Which of 9 crystals of four elements has an elastic constant C13 of 46.41 GPa, within 4.00 GPa? We calculate elastic constant C13 for one candidate at a time, at the MACE-MPA-0+D3(BJ) level with MACE 0.3.16.

From earlier calculations, the mean nearest-neighbour distance of every candidate is already known and is given in the following table.

| candidate | structure | mean nearest-neighbour distance (Å) |
|---|---|---|
| AgBiAsI | R3m | 2.8872 |
| ScGaIn2O6 | R3 | 2.0542 |
| ScAlBi2O6 | P-6m2 | 2.0474 |
| Hf2TiNbO8 | I-42m | 1.9880 |
| LaAl2BiO6 | P-3m1 | 1.9653 |
| RbKSn2O3 | R-3m | 2.3551 |
| BaCaSb4O12 | P-31m | 2.0730 |
| Li2MgTa2O7 | I4/mmm | 2.0292 |
| LaSc2GaO6 | R3 | 2.0528 |

Earlier results for crystals of four elements indicate that those with a larger mean nearest-neighbour distance mostly have a lower elastic constant C13, which is used to guide the search.

1. The calculation for ScGaIn2O6 comes first and returns 109.73 GPa.
2. Next is RbKSn2O3, whose mean nearest-neighbour distance of 2.3551 Å is larger. Its result is 6.13 GPa.
3. Since the value is too low, BaCaSb4O12 is tried next, having a smaller mean nearest-neighbour distance of 2.0730 Å. It yields 48.36 GPa.

This crystal is the one sought, and the search ends after three runs.